Among 11 crystals that contain selenium, is there one whose density comes to 5.940 g/cm³, within 0.200 g/cm³? The density of each candidate is worked out in turn, using MACE-MPA-0 in MACE 0.3.16. The mean atomic mass of each candidate is already known, and is listed below.

| candidate | structure | mean atomic mass (u) |
|---|---|---|
| Cs8TeSeS2 | C2/m | 111 |
| ZnHgSeS | P3m1 | 94 |
| TlBiSeO | C2/m | 127 |
| MgCd3Se2S2 | Cmm2 | 73 |
| GaIn3Se4 | Cmmm | 91 |
| IrRu3Se8 | R-3 | 94 |
| MoSnSe4 | Imma | 88 |
| SnPbSe2 | P4/mmm | 121 |
| ZnAlPSe | R3m | 51 |
| NbCrSe4 | Cmmm | 77 |
| Cd5Se3S2 | C2/m | 86 |

For crystals that contain selenium, past results indicate that the mean atomic mass and the density tend to rise together. A higher mean atomic mass therefore points to a higher density, which informs the next choice.

The search opens with IrRu3Se8, and the result is 8.557 g/cm³. The last result is too high. Going to a lower mean atomic mass means ZnAlPSe, with 51 u, and its result is 3.811 g/cm³. A straight line through the last two results puts the target at a mean atomic mass of about 70 u. The nearest of the remaining candidates is MgCd3Se2S2, at 73 u, and it gives 4.416 g/cm³. Since the value is below the target, a crystal with a higher mean atomic mass comes next. GaIn3Se4, whose mean atomic mass is 91 u, yields 5.966 g/cm³. This is the crystal being sought, so the search ends here.